Target: electron affinity of 0.910 eV (tolerance 0.060 eV). Candidates: 8 films that contain carbon. Method: PBE, GPAW 26.7.0 with local orbitals, one candidate per run. Table: band gap per candidate, from earlier calculations.

| candidate | crystal structure | film | band gap (eV) |
|---|---|---|---|
| SiC(110) | zinc blende | 10.9 Å, H-capped | 1.85 |
| NaLiC2(100) | Imm2 | 8.1 Å | 3.72 |
| TaSiC2(11-20) | R3m | 6.4 Å | 0.17 |
| CaPbB4C4(100) | I422 | 5.4 Å | 0.75 |
| SnC(110) | zinc blende | 9.0 Å, H-capped | 1.85 |
| SiGe2Sn3C6(010) | Cm | 15.3 Å | 0.41 |
| Si3Ge2SnC2(11-20) | P3m1 | 3.6 Å | 0.73 |
| Si2GeC(11-20) | R3m | 3.6 Å | 0.86 |

The choice of the next candidate follows a trend seen in earlier results for films that contain carbon: a larger band gap mostly comes with a smaller electron affinity.

The search starts with TaSiC2(11-20), which gives 4.079 eV.

Above target. A candidate with a larger band gap is taken: NaLiC2(100), band gap = 3.72 eV, giving 0.882 eV.

This crystal fits the search, which ends after two runs.